**Finding a crystal with a chosen formation energy among crystals of four elements**

Which of these 13 crystals of four elements has a formation energy of −1.0537 eV/atom, within 0.0900 eV/atom? I calculate the formation energy one candidate at a time, with PBEsol in Quantum ESPRESSO 7.5.

The table gives the known mean atomic mass of every candidate.

| candidate | mean atomic mass (u) |
|---|---|
| Sc2Al3In2N7 (R3m) | 35.6 |
| Zr6GeSnC6 (R3m) | 57.9 |
| Fe4Ni2PdPt (Pmm2) | 80.3 |
| HfVCN (R3m) | 63.9 |
| ScIn2B3N6 (P31m) | 32.6 |
| LaPb2BiO6 (R-3) | 85.8 |
| Ti3Nb2V2N7 (R3m) | 37.8 |
| HgPtTeSe (P4/mmm) | 150.6 |
| Ti4AlSiC2 (Pm) | 33.8 |
| K2NbVO6 (Fm-3m) | 31.8 |
| ZrCdAu6S6 (R3) | 112.7 |
| KAlAgF5 (Pmmm) | 33.6 |
| Ba3Mn2RhO9 (R3m) | 51.3 |

My choice follows earlier results for crystals of four elements, in which the formation energy is mostly higher where the mean atomic mass is higher.

Fe4Ni2PdPt comes first. It gives −0.0681 eV/atom. Too high. Moving to a lower mean atomic mass, the next choice is Ti3Nb2V2N7 (37.8 u), which yields −1.5303 eV/atom. A straight line through the last two results puts the target at a mean atomic mass of about 51.7 u. Of those left, Ba3Mn2RhO9 comes nearest, at 51.3 u. It gives −2.1563 eV/atom. Ba3Mn2RhO9 went the wrong way, contrary to the rule of thumb. The mean atomic mass does not decide everything. The search goes on. The next candidate, HfVCN, has a higher mean atomic mass (63.9 u), as the last result was too low. It gives −1.1411 eV/atom. This crystal meets the target. Done after four runs.